For K2Se (antifluorite), the pressure is sought at which a longitudinal speed of sound of 3.673 km/s is obtained, with a tolerance of 0.020 km/s. All runs were carried out with PBEsol in Quantum ESPRESSO 7.5. Only the settings 0, 1, 2 and 3 GPa could be sampled in the runs.

The initial run is performed at 0 GPa and gives 3.513 km/s. A value that was too low was obtained at the extreme setting used first, so that only one side of the range was left to be searched. The calculation with 2 GPa gave 3.797 km/s. Assuming a linear dependence between the last two points, the target would be reached at about 1.1 GPa. At 1 GPa, the nearest setting available, 3.671 km/s is obtained. This result meets the target within the tolerance. The search was accordingly concluded, three runs having been made in all.

All runs described above are listed in the following table in the order in which they were performed.

```
pressure (GPa)  longitudinal speed of sound (km/s)
0                                            3.513
2                                            3.797
1                                            3.671
```